Objective: identify which of 8 crystals of space group P3m1 that contain sulfur has a band gap of 0.83 eV, within 0.06 eV. The band gap is calculated for one candidate at a time with rSCAN in GPAW. Structures used in these calculations had been relaxed with PBE.

The following table gives the mean atomic mass of every candidate, which is available in advance.

| candidate | mean atomic mass (u) |
|---|---|
| ZnCd2S3 | 64.40 |
| ZnCdSeS | 72.21 |
| Ni2Pd2Te2SeS | 87.06 |
| Cd8Te3Se4S | 101.88 |
| NiPdTeS | 81.19 |
| ZnHgS2 | 82.52 |
| MgCdS2 | 50.21 |
| Mg3ZnHg2S6 | 60.99 |

Selection rule, valid for crystals of space group P3m1 that contain sulfur: a higher mean atomic mass mostly indicates a smaller band gap, according to earlier results.

Starting with ZnCdSeS, the calculation yields a band gap of 1.55 eV.

Since the value exceeds the target, the search moves to a higher mean atomic mass. ZnHgS2, at 82.52 u, gives 0.80 eV.

This is the crystal that was looked for. No further candidates are examined.